Tuning the mean nearest-neighbour distance of In4Bi3Sb (Pmma) by shear strain between [100] and [001]

The shear strain between [100] and [001] at which the mean nearest-neighbour distance of In4Bi3Sb (Pmma) equals 3.0780 Å within 0.0008 Å is sought. Calculations are carried out with WC in SIESTA 5.4.2. No setting other than 0, +2.25, +4.5 and +6.75 % can be used in a run.

A first calculation at 0 % yields 3.0810 Å. Because the first run was placed at the end of the available range and its value was too high, the search is restricted to the settings on one side. The next run uses +2.25 %, and 3.0778 Å is obtained. The search therefore ends, the target of 3.0780 Å having been reached within the tolerance after two runs. Interpolating between the calculated points, the setting for exactly 3.0780 Å is estimated to be about +2.11 %.